**Finding a target change in volume per atom among point defects in crystals that contain oxygen**

Our goal is a change in volume per atom of -2.6 %, within 0.2 %, among 9 point defects in crystals that contain oxygen. We run PBEsol in the unnamed plane-wave code on one candidate at a time. For each candidate, the distance to the site's neighbours is known from previous calculations:

| candidate | crystal structure | defect | mean distance to neighbours (Å) |
|---|---|---|---|
| Y2BiO2 | I4/mmm | N-doped, −0.75% biaxial strain in the (001) plane, cell of 25 atoms | 2.157 |
| Ba3SnO | Pm-3m | S-doped, cell of 40 atoms | 2.918 |
| SrRuTeO6 | P312 | N-doped, cell of 27 atoms | 1.953 |
| Ga3InCu4O8 | P2/m | 25% Pd | 1.981 |
| ZnSiO3 | Imm2 | P-doped, cell of 50 atoms | 2.215 |
| Ga4CdO7 | C2/c | Ni-doped, cell of 24 atoms | 1.848 |
| GaInO3 | P6_3/mmc | 25% Pb | 2.314 |
| Ta3NbN4O4 | Cm | 25% C | 2.001 |
| Rb3As5O9 | P31m | Si-doped, cell of 34 atoms | 1.652 |

Within point defects in crystals that contain oxygen, earlier results link the two properties. Crystals with a larger distance to the site's neighbours mostly have a larger change in volume per atom, and we pick the next candidate with this in mind. For Ta3NbN4O4 with 25% C, the first crystal we try, the result is 1.9 %. Too high. We pick Si-doped Rb3As5O9, whose distance to the site's neighbours is smaller at 1.652 Å, and obtain -2.6 %. This is the one we were looking for, found after two runs.